At which biaxial strain in the (0001) plane does the volume per atom of YCuO2 (P6_3/mmc) reach 15.436 Å³, within 0.020 Å³? Answered by TM calculations in VASP 6.6.1. Settings other than -1, -0.5, 0, +0.5 and +1 % cannot be run.

The first setting, 0 %, gives 15.325 Å³. The value is too low. Since stretching a crystal usually gives it more volume, the next setting is +1 %, which gives 15.507 Å³. By a linear estimate the target lies at about +0.61 %. Next run at +0.5 %, the nearest setting: 15.425 Å³. The target of 15.436 Å³ is met within tolerance, so the search stops here.